### Selection of a crystal with a prescribed band gap from crystals that contain gallium

Calculations with LDA in GPAW 26.7.0 are used to find, among 9 crystals that contain gallium, one whose band gap equals 1.0 eV within 0.1 eV. One candidate is calculated at a time. Before the present calculations, each structure was relaxed with r2SCAN. The mean atomic mass of each candidate is already known and is listed below.

| candidate | structure | mean atomic mass (u) |
|---|---|---|
| GaInN2 | Pna2_1 | 53.14 |
| GaIn3P4 | P3m1 | 67.26 |
| Al3GaO6 | Cm | 24.67 |
| GaInHgSe4 | I-4 | 100.15 |
| Ga6As5P | Cm | 68.66 |
| GaInSb2 | R3m | 107.02 |
| AlGa2InSb3P | Pm | 84.69 |
| GaAlN2 | Cm | 31.18 |
| Al3GaIn2Sb6 | Cm | 92.57 |

For crystals that contain gallium, earlier results indicate that mean atomic mass and band gap mostly move in opposite directions. Candidates with a higher mean atomic mass are therefore expected to have a smaller band gap.

The search starts with GaAlN2, which gives 3.1 eV.

As the result exceeds the target, the next candidate should have a higher mean atomic mass. AlGa2InSb3P, with 84.69 u, yields 0.0 eV.

A linear estimate from the last two results places the target near a mean atomic mass of 67.43 u. The closest remaining candidate is GaIn3P4, at 67.26 u, which yields 0.3 eV.

This result is too low. A crystal with a lower mean atomic mass is therefore next. This is GaInN2, with a mean atomic mass of 53.14 u. It gives 0.7 eV.

After four runs, the search is complete and has not found the wanted crystal. The interval from 31.18 u to 53.14 u is where its mean atomic mass is expected to lie, judging by the results so far and the search rule, yet no remaining candidate falls inside it. The value closest to the aim of 1.0 eV was 0.7 eV, obtained for GaInN2.